The electron affinity of films that contain cobalt and the search for a set value

We have 9 films that contain cobalt. We want one whose electron affinity is 3.3 eV, give or take 0.1 eV. The electron affinity comes from PBEsol calculations in GPAW, one crystal after another.

Here is the mean nearest-neighbour distance for each candidate, taken from earlier calculations.

| candidate | crystal structure | film | mean nearest-neighbour distance (Å) |
|---|---|---|---|
| AlCoO3(0001) | R-3 | 8.6 Å | 1.83 |
| CdCoF4(010) | Cmmm | 6.9 Å | 2.07 |
| ScCoTe(110) | half-Heusler | 4.2 Å | 2.34 |
| CoSbO4(110) | Imma | 6.3 Å | 1.89 |
| CoIrSi2(100) | P2_1 | 4.6 Å | 2.33 |
| MgCoF4(010) | Cmmm | 6.6 Å | 1.95 |
| CoNiCuRu(100) | I-4m2 | 3.6 Å | 2.33 |
| CoAgO2(11-20) | R-3m | 8.5 Å | 1.92 |
| CoMoSi(110) | half-Heusler | 7.8 Å | 2.30 |

Among films that contain cobalt, earlier results link mean nearest-neighbour distance and electron affinity: those with a larger mean nearest-neighbour distance mostly have a smaller electron affinity. This helps us pick. The first candidate is CoSbO4(110). Its electron affinity comes out at 5.2 eV. The result is above the target. Next: a crystal with a larger mean nearest-neighbour distance, namely ScCoTe(110) (2.34 Å). Result: 3.3 eV. So the search ends with this crystal, close enough to 3.3 eV.